A search for a wanted elastic constant C33 among crystals that contain magnesium

This search covers 10 crystals that contain magnesium. The target elastic constant C33 is 58.6 GPa, with a tolerance of 7.0 GPa. One candidate at a time is calculated with MACE-MPA-0, using MACE 0.3.16.

The table below gives the mean nearest-neighbour distance for each candidate. These values come from earlier calculations.

```
candidate            mean nearest-neighbour distance (Å)
Mg5PbSe6 (P3m1)                                    2.629
Ba2Mg (I4/mcm)                                     3.803
MgZr2P3Cl (P4/mmm)                                 2.589
MgHgS2 (P3m1)                                      2.506
LiMgGa2Ge2 (P3m1)                                  2.695
Mg3H2Cl4 (I4/mmm)                                  2.138
Cs2Mg3SeN2 (P6/mmm)                                2.571
MgCd2CoO4 (P3m1)                                   2.046
Mg3ZnO4 (P3m1)                                     1.989
Mg2GeO4 (I-42d)                                    1.841
```

Earlier results for crystals that contain magnesium help here. In them, mean nearest-neighbour distance and elastic constant C33 mostly move in opposite directions. The choice of candidate follows from this.

The search begins with Mg3H2Cl4, which gives 75.8 GPa.

The value is too high. We therefore choose a crystal with a larger mean nearest-neighbour distance. That crystal is MgHgS2, with 2.506 Å. It gives 83.0 GPa.

The result for MgHgS2 moved away from the target. This goes against the rule of thumb. So the mean nearest-neighbour distance is not all that counts. The search goes on. Since the result is too high, the next candidate has a larger mean nearest-neighbour distance. It is LiMgGa2Ge2, whose mean nearest-neighbour distance is 2.695 Å. The calculation gives 61.0 GPa.

This crystal meets the target within the tolerance. No further candidates are needed.